The goal is a density of 7.874 g/cm³ for NbC (rock salt), with a tolerance of 0.020 g/cm³, and the setting we vary is the biaxial strain in the (001) plane. Each run is a revPBE calculation in Quantum ESPRESSO. We can only run the calculation at a fixed set of settings, namely -1.6, -0.8, 0, +0.8 and +1.6 %.

Starting at 0 %, the result is 7.687 g/cm³.

The value so far is too low. We know that stretching a crystal usually lowers its density, so the next setting should lie on the side that corrects this. That points to -1.6 %, which gives 7.883 g/cm³. That is within the tolerance, so the search ends here, after two runs.